### Setting the lattice parameter c of LaCo5 (P6/mmm) by varying the pressure

The aim is a lattice parameter c of 3.900 Å for LaCo5 (P6/mmm), within 0.002 Å. The pressure required is searched for with PBEsol in VASP. No settings other than 0, 3, 6, 9 and 12 GPa were considered in the runs.

Starting at 0 GPa, a value of 3.925 Å is obtained. It is known that pressure usually shortens the lattice parameters. As the current value is too high, 3 GPa is run next and gives 3.913 Å. The target is estimated at about 6.2 GPa by a straight line through the last two points. A run at 6 GPa, the nearest available setting, gives 3.901 Å. The target is thus met within the tolerance after three runs.